**A search among films that contain tantalum for a prescribed ionisation energy**

The aim is to identify, from 12 films that contain tantalum, a crystal whose ionisation energy equals 5.96 eV with a tolerance of 0.08 eV. Candidates are calculated one after another with LDA in VASP 6.6.1. The crystal structures had previously been relaxed with PBEsol.

The band gap of each candidate, known from earlier calculations, is listed below.

```
candidate       crystal structure                     film  band gap (eV)
LaTaO4(010)                  C2/c                   17.1 Å           3.68
Ta2O5(010)                   Cmmm                   13.0 Å           0.83
TaAlSeO3(001)                   –  10 Å, Se at the surface           1.11
NaTaO3(11-20)                 R3c                   11.0 Å           2.95
LiTaO3(11-20)                 R3c                   10.3 Å           3.44
Li2TaNbO6(010)               Amm2                   13.1 Å           3.33
YTaO4(010)                   P2/c                   16.3 Å           4.00
TaAlTeO3(001)                   –  10 Å, Te at the surface           0.18
TaAlO4(001)                     –   10 Å, O at the surface           2.90
MgTa2O6(100)             P4_2/mnm                    7.1 Å           3.10
TaInO4(001)                  P2/c                    7.8 Å           2.58
TaVO5(010)                 P2_1/m                    3.7 Å           1.78
```

In the case of films that contain tantalum, earlier work shows that a larger band gap is largely associated with a higher ionisation energy, and the search is steered accordingly.

1. For the first candidate, TaInO4(001), the calculated ionisation energy is 6.93 eV.
2. With the value too high, a smaller band gap is sought, and TaVO5(010) (1.78 eV) is selected. It returns 7.18 eV.
3. For TaVO5(010), the value departed from the target rather than approaching it, which shows that the band gap is not the sole factor. Further candidates are considered. Since the result lies above the target, the next candidate should have a smaller band gap. The choice is TaAlTeO3(001) (0.18 eV), giving 4.76 eV.
4. The last two results, joined by a straight line, point to a band gap of about 0.97 eV. Among the candidates left, Ta2O5(010) is nearest, with 0.83 eV, and gives 5.94 eV.

This crystal therefore meets the criterion of 5.96 eV, and the search concludes after four runs.